Searching among crystals that contain scandium for a given electronic permittivity

Task: among 12 crystals that contain scandium, find one with an electronic permittivity of 4.16 ± 0.20. Each candidate is calculated separately with LDA in VASP 6.6.1.

The minimum direct gap of each candidate is known from earlier calculations:

```json
[
  {"candidate": "La2ScAlO6", "structure": "R-3", "minimum direct gap (eV)": 4.423},
  {"candidate": "Sc2TiGeO6", "structure": "R3", "minimum direct gap (eV)": 1.681},
  {"candidate": "Ba2ScGaO4F2", "structure": "I4/mmm", "minimum direct gap (eV)": 3.527},
  {"candidate": "Sc2AlGaO6", "structure": "P-6m2", "minimum direct gap (eV)": 3.524},
  {"candidate": "ScGaCu2O4", "structure": "P-3m1", "minimum direct gap (eV)": 1.747},
  {"candidate": "LaScAl2O6", "structure": "R32", "minimum direct gap (eV)": 3.802},
  {"candidate": "ScTaSn2O6", "structure": "P4/mmm", "minimum direct gap (eV)": 1.515},
  {"candidate": "ScInO3", "structure": "R3c", "minimum direct gap (eV)": 2.972},
  {"candidate": "Sc2ZnO4", "structure": "spinel", "minimum direct gap (eV)": 2.970},
  {"candidate": "YScO3", "structure": "P3m1", "minimum direct gap (eV)": 4.072},
  {"candidate": "YScInN3", "structure": "P3m1", "minimum direct gap (eV)": 1.932},
  {"candidate": "LiScO2", "structure": "P6_3/mmc", "minimum direct gap (eV)": 3.845}
]
```

The minimum direct gap serves as a guide here, since earlier results for crystals that contain scandium show that a larger minimum direct gap mostly comes with a lower electronic permittivity.

The first candidate is LiScO2, with an electronic permittivity of 3.79. Since that is too low, Ba2ScGaO4F2, with a smaller minimum direct gap of 3.527 eV, is next. Result: 4.13. This crystal is the one sought, and the search ends here.